**Finding the right strain along [100] under uniaxial stress for a target uniaxial stress in Al3B5N8 (Cm)**

My question here is simple: what strain along [100] under uniaxial stress brings the uniaxial stress of Al3B5N8 (Cm) to −8.0 GPa, give or take 1.0 GPa? To find out, I ran r2SCAN calculations in VASP 6.6.1. Only the following settings could be computed: -2, -1, +1 and +2 %.

The first calculation, at +1 %, comes out at 5.0 GPa.

So far the value was too high. It is well established that more stretching needs more tensile stress, so the next setting to try was −1 %, and it gave −5.5 GPa.

The direction was right, the distance too short. At −2 %, further on, I get −11.1 GPa.

Here the search comes up empty. The results for −2 % and −1 %, two neighbouring settings, lie on either side of the target of −8.0 GPa, but both fall outside the tolerance. −1 % is the closer, giving −5.5 GPa, and a straight line between the two reaches the target near −1.4 %.

For completeness, here are all the runs described above, in the order I made them.

| strain (%) | uniaxial stress (GPa) |
|---|---|
| 1 | 5.0 |
| −1 | −5.5 |
| −2 | −11.1 |